The aim is to find the share of Ti replaced by Hf at which Ti3VO8 (C2/m) has a density of 4.35 g/cm³, within 0.20 g/cm³. Method: PBEsol in the unnamed code. The available settings are 0, 33.3, 66.7 and 100 %, and no others can be run.

At 100 % the result is 8.40 g/cm³. Starting at the extreme setting left a value that is too high. Every remaining setting lies on one side. The next run uses 33.3 % and gives 5.87 g/cm³.

The last step went the right way but not far enough. At 0 %, further on, the result is 4.39 g/cm³. That result is close enough to 4.35 g/cm³. The search stops after three runs.